The minimum direct gap of KScZr2O6 (Amm2) was to be brought to 3.907 eV, within 0.005 eV, by choosing the pressure. Each run used PBEsol in the unnamed code. Runs were possible only at 0, 4, 8 and 16 GPa.

The search started at 4 GPa, which gave 3.837 eV. Since the result was too low and the direction was not yet known, a run at 0 GPa was added. It returned 3.800 eV. The last two results, joined by a straight line, pointed to about 11.6 GPa. The nearest setting was 8 GPa, which gave 3.873 eV. The result moved toward the target but fell short. A run further on, at 16 GPa, gave 3.906 eV. This was within the tolerance, and the search for 3.907 eV ended after four runs.